I want to find, among 12 crystals that contain chromium, one with a net spin moment per atom of 0.70 μB, within 0.03 μB. I compute the candidates one after another with PBE+U in VASP 6.6.1. Earlier calculations give the following volume per atom for the candidates.

| candidate | volume per atom (Å³) |
|---|---|
| Cr3PO7 (R3m) | 12.07 |
| CrCdO3 (Pnma) | 13.68 |
| K3CrF7 (P4/mbm) | 16.66 |
| K2Cr9O19 (C2/m) | 11.86 |
| Mg2CrGeO5 (P4/nmm) | 11.85 |
| CrSn9O20 (C2/m) | 12.35 |
| RbCrSi3O8 (P-1) | 14.84 |
| NaMgCrF6 (P321) | 12.28 |
| CrCuSiO4 (Pnma) | 10.80 |
| Cr5AgO8 (Pmna) | 11.37 |
| CrFeTeO6 (P4_2nm) | 11.05 |
| CaCr4Ni3O12 (Im-3) | 10.05 |

For crystals that contain chromium, earlier results show the volume per atom and the net spin moment per atom mostly moving in opposite directions: a larger volume per atom, a smaller net spin moment per atom. I choose the candidates with this in mind.

1. Run 1: Mg2CrGeO5, with a net spin moment per atom of 0.44 μB.
2. Too low. The next candidate has a smaller volume per atom: CaCr4Ni3O12 (10.05 Å³). The result is 0.70 μB.

With this crystal the target is met, and I end the search after two runs.